This memo describes a search among 13 crystals of space group R3 for one with a mean nearest-neighbour distance of 1.9732 Å, within 0.0200 Å. Candidates are calculated one by one with LDA in VASP.

Known values of the mean atomic mass for the candidates are as follows.

| candidate | mean atomic mass (u) |
|---|---|
| Al4NiPt3 | 94.0 |
| Ag2BiSbO6 | 64.2 |
| Li2NbOsS6 | 48.9 |
| YSc2AlO6 | 30.2 |
| Al3GaS6 | 34.3 |
| Al2GaInS6 | 43.1 |
| Ti4Si3Ge | 43.5 |
| Co3RuSi3Ge | 54.3 |
| Al3GaO6 | 24.7 |
| Al2GaInSe6 | 71.2 |
| LiHf2BiO6 | 66.9 |
| Al3GaSe6 | 62.4 |
| LaScTiAlO6 | 35.5 |

Previous results for crystals of space group R3 suggest that a higher mean atomic mass is mostly accompanied by a larger mean nearest-neighbour distance. The next candidate is chosen on this basis.

1. Starting with Ti4Si3Ge, the calculation yields a mean nearest-neighbour distance of 2.5636 Å.
2. To lower the result, the next crystal has a lower mean atomic mass: Al3GaO6, at 24.7 u. Its calculation gives 1.8594 Å.
3. A linear estimate from the last two results places the target near a mean atomic mass of 27.7 u. The closest remaining candidate is YSc2AlO6, at 30.2 u. Its result is 1.9676 Å.

The search is therefore complete, with this crystal as the result after three runs.